This search looks for the pressure that gives CaSi (Cmcm) a lattice parameter b of 10.333 Å ± 0.020 Å. The runs are made with PBEsol in ABINIT 10.8.3. The available settings are limited to 0, 2, 4, 6 and 8 GPa.

At 0 GPa, the first calculation gives 10.652 Å. So far the value is too high. It is known that pressure usually shortens the lattice parameters. This points to 2 GPa as the next setting. The result is 10.527 Å.

The linear estimate from the last two runs is about 5.1 GPa. The next run uses the nearest available setting, 6 GPa, and gives 10.330 Å. The run at 6 GPa gives 10.330 Å, which meets the target. The search took three runs.